Using ABINIT with PBEsol, we looked for the biaxial strain in the (110) plane at which Al2Ga3InP6 (P-4m2) attains a mean nearest-neighbour distance of 2.365 Å, accepting results within 0.001 Å. Runs are available at -3, -2, -1 and 0 % and at no other settings.

At 0 %, the starting point, the result is 2.381 Å.
The value so far is too high. Since stretching a crystal usually moves its atoms apart, the next run moved to -2 %, which gave 2.365 Å.
This meets the target of 2.365 Å within the tolerance, which concludes the search.